### Looking through crystals that contain hafnium for a given mean nearest-neighbour distance

We have 10 crystals that contain hafnium and want one whose mean nearest-neighbour distance is 2.074 Å, give or take 0.030 Å. We calculate the mean nearest-neighbour distance for one candidate after another with PW91 in GPAW. The table gives the mean atomic mass of each candidate, which we know from the start:

```
candidate      structure  mean atomic mass (u)
HfNi2        cubic Laves                    99
HfSnO4              Cmmm                    60
HfSiC2            P6_3mc                    58
HfTiPb2O6           Amm2                    74
SrHfAl2O6         P4/mmm                    42
HfNbCN              P3m1                    74
HfNiSn      half-Heusler                   119
HfC            rock salt                    95
Zr3HfSe8           P-4m2                    90
HfSnTe2Se2            C2                   118
```

Here the mean atomic mass helps us. For crystals that contain hafnium, earlier results show that a higher mean atomic mass mostly means a larger mean nearest-neighbour distance, so we pick candidates accordingly.

We start with Zr3HfSe8, and its mean nearest-neighbour distance comes out at 2.688 Å. Since we're above the target, we try SrHfAl2O6, with its lower mean atomic mass of 42 u. It gives 1.994 Å. Too low. We move to a higher mean atomic mass and take HfSnO4, whose mean atomic mass is 60 u. It gives 2.090 Å. Here we find it: this is the crystal we are after.